**Finding a crystal with the wanted estimated Vickers hardness among crystals that contain antimony**

Using MACE-MPA-0+D3(BJ) in MACE 0.3.16, we go through 11 crystals that contain antimony one by one, looking for an estimated Vickers hardness of 4.39 GPa within 0.05 GPa. From earlier calculations, the mean nearest-neighbour distance is already known for every candidate:

| candidate | structure | mean nearest-neighbour distance (Å) |
|---|---|---|
| Al2Ga2Sb3P | Pm | 2.51 |
| In4SbP3 | P-43m | 2.61 |
| Al4SbAsP2 | R3m | 2.40 |
| Al3Ga3SbAs5 | Cm | 2.46 |
| AlGa5Sb6 | C222 | 2.65 |
| In3SbAs2 | Pm | 2.68 |
| Al3SbAs2 | Pm | 2.48 |
| Al2GaBSb4 | Pm | 2.48 |
| Ga3SbAs2 | Pm | 2.49 |
| GaSb | wurtzite | 2.65 |
| Al4Sb3As | P-43m | 2.55 |

Past results for crystals that contain antimony point the way: a larger mean nearest-neighbour distance has mostly come with a lower estimated Vickers hardness, and the choice follows from that. Our first calculation is for In3SbAs2 and gives 2.67 GPa. That is too low, so a crystal with a smaller mean nearest-neighbour distance is next: Al3Ga3SbAs5, whose mean nearest-neighbour distance is 2.46 Å. It gives 4.90 GPa. A straight line through the last two results puts the target at a mean nearest-neighbour distance of about 2.51 Å. Of the candidates left, Al2Ga2Sb3P comes nearest (2.51 Å), and it gives 4.40 GPa. This is the crystal we were looking for, so the search stops here.